Which of these 12 crystals of three elements has a volume per atom of 13.576 Å³, within 0.600 Å³? We calculate the volume per atom one candidate at a time with SevenNet-l3i5 in SevenNet.

Listed below is the known mean atomic mass for each of the candidates.

| candidate | mean atomic mass (u) |
|---|---|
| Zn5CoO6 (P3m1) | 40.15 |
| MgZnO2 (P4/mmm) | 30.42 |
| LaTiGe2 (Cmcm) | 83.01 |
| LaFe2Si2 (I4/mmm) | 61.35 |
| In8CdPd (C222) | 113.74 |
| GaAuTe2 (P4/mmm) | 130.47 |
| BaMoS3 (P6_3/mmc) | 65.89 |
| Sc4S3O3 (R32) | 32.40 |
| HgZnTe2 (P-4m2) | 130.29 |
| CdPbS2 (R-3m) | 95.93 |
| TiAl4C4 (P-3m1) | 22.65 |
| Sc2AlN3 (Immm) | 26.49 |

Among crystals of three elements, a higher mean atomic mass has mostly gone with a larger volume per atom in earlier results. That guides which candidate we try.

The first calculation, for MgZnO2, gives a volume per atom of 9.945 Å³. Below the target, so a higher mean atomic mass is next: Zn5CoO6 with 40.15 u. Result: 12.410 Å³. Since that is too low, we choose LaFe2Si2, with a higher mean atomic mass of 61.35 u, and obtain 16.289 Å³. After three runs, the picture is this: the rule points to a mean atomic mass somewhere from 40.15 u to 61.35 u, and we have no untried candidate inside that range. The nearest result came from Zn5CoO6, with 12.410 Å³.